Among 8 crystals of space group R3 that contain germanium, one with a maximum zone-centre phonon frequency without LO shift of 328.88 cm⁻¹, within 10.00 cm⁻¹, is wanted. The calculations are done with SevenNet-0 in SevenNet, candidate by candidate.

We already have the mean atomic mass for all candidates, as listed below.

| candidate | mean atomic mass (u) |
|---|---|
| HfZn2GeO6 | 47.79 |
| Ru4Si3Ge | 70.15 |
| Cd2Ge2I3N3 | 79.28 |
| Cd2GeSnO6 | 51.22 |
| Mg2ZrGeO6 | 30.85 |
| MgZrCdGeO6 | 39.66 |
| Cu2GeSnO6 | 41.44 |
| Pd4Si3Ge | 72.82 |

Among crystals of space group R3 that contain germanium, earlier results suggest that the maximum zone-centre phonon frequency without LO shift is mostly lower when the mean atomic mass is higher. The search makes use of this trend.

A first calculation for Mg2ZrGeO6 gives 648.68 cm⁻¹. That is too high. Moving to a higher mean atomic mass, we take Ru4Si3Ge, whose mean atomic mass is 70.15 u. Its result is 346.13 cm⁻¹. The linear estimate from the last two results is a mean atomic mass of about 72.39 u. The closest remaining candidate is Pd4Si3Ge, with 72.82 u, and it yields 322.06 cm⁻¹. That is close enough to 328.88 cm⁻¹, and the search among the crystals is complete.